The task is to find, among 11 crystals that contain tin, a crystal whose mean nearest-neighbour distance is 2.394 Å to within 0.030 Å. The mean nearest-neighbour distance is computed with WC in GPAW, one crystal after another.

The mean atomic mass is already known for every candidate and is listed below.

| candidate | structure | mean atomic mass (u) |
|---|---|---|
| SiSn | Imm2 | 73.4 |
| HfNiSn | half-Heusler | 118.6 |
| Sn3Te2Se | I4/mmm | 115.1 |
| Cd2SnS3 | P-3m1 | 73.3 |
| Cd2Sn2AsP3 | C2 | 78.8 |
| Si7Sn | R3 | 39.4 |
| SiGeSn2C4 | P-4m2 | 48.3 |
| Si2GeSn | Pmm2 | 61.9 |
| CdSnSb2 | I-42d | 118.7 |
| SnO2 | rutile | 50.2 |
| ZnSnP2 | I-42d | 61.5 |

In earlier work on crystals that contain tin, crystals with a higher mean atomic mass mostly had a larger mean nearest-neighbour distance. We rely on this trend, within crystals that contain tin, to pick the next candidate.

The first candidate is SiGeSn2C4, and its mean nearest-neighbour distance comes out as 2.015 Å. As the value falls short of the target, the next candidate is chosen with a higher mean atomic mass. This is Cd2Sn2AsP3 (78.8 u), which yields 2.538 Å. From the last two results, a linear estimate gives a mean atomic mass of about 70.4 u. Among the crystals not yet calculated, Cd2SnS3 is closest with 73.3 u. Its result is 2.736 Å. The value for Cd2SnS3 departs from the target, contrary to the guide. The mean atomic mass is evidently not the only thing that matters, so we keep searching. Since the result exceeds the target, the next candidate is chosen with a lower mean atomic mass. This is SnO2, with a mean atomic mass of 50.2 u, and its calculation yields 2.062 Å. A straight line through the last two results puts the target at a mean atomic mass of about 61.6 u. Of the crystals left, ZnSnP2 comes nearest (61.5 u), and it gives 2.401 Å. This crystal matches the target of 2.394 Å, and the search ends after five runs.